Search among crystals of three elements for a set elastic constant C13

There are 13 crystals of three elements. We need one with an elastic constant C13 of 105.2 GPa within 4.0 GPa. Each candidate is run separately with r2SCAN in the unnamed code. Volume per atom for each candidate, known from earlier calculations:

```json
[
  {"candidate": "Sc3InO6", "structure": "R3", "volume per atom (Å³)": 12.0},
  {"candidate": "ZnSiAs2", "structure": "I-42d", "volume per atom (Å³)": 21.5},
  {"candidate": "Sn3SeS2", "structure": "P-3m1", "volume per atom (Å³)": 25.4},
  {"candidate": "Ag2AuSn", "structure": "P-6m2", "volume per atom (Å³)": 19.5},
  {"candidate": "InCuSe2", "structure": "I-42d", "volume per atom (Å³)": 24.6},
  {"candidate": "In2HgTe4", "structure": "I-42m", "volume per atom (Å³)": 36.0},
  {"candidate": "Rb2PdC2", "structure": "P-3m1", "volume per atom (Å³)": 26.5},
  {"candidate": "Ga2CS", "structure": "P6_3/mmc", "volume per atom (Å³)": 13.1},
  {"candidate": "TiGa2Ag", "structure": "I-4m2", "volume per atom (Å³)": 16.3},
  {"candidate": "TiNb2Al", "structure": "P4/mmm", "volume per atom (Å³)": 17.0},
  {"candidate": "GaCuO2", "structure": "P6_3/mmc", "volume per atom (Å³)": 10.9},
  {"candidate": "WMoB", "structure": "P3m1", "volume per atom (Å³)": 12.9},
  {"candidate": "Ag3IBr2", "structure": "P-3m1", "volume per atom (Å³)": 25.7}
]
```

Earlier results on crystals of three elements are used here. In that group, the elastic constant C13 is mostly lower where the volume per atom is larger. In2HgTe4 is calculated first and gives 18.8 GPa. Too low. Next is a crystal with a smaller volume per atom: ZnSiAs2, at 21.5 Å³. It gives 55.8 GPa. The value falls short. A crystal with a smaller volume per atom should help. Ga2CS, at 13.1 Å³, gives 49.6 GPa. The run on Ga2CS did not follow the volume per atom trend. The result moved away from the target. The search goes on. To bring the value up, the next candidate has a smaller volume per atom: GaCuO2 (10.9 Å³). It returns 106.5 GPa. This is the crystal that was looked for. The search ends after four runs.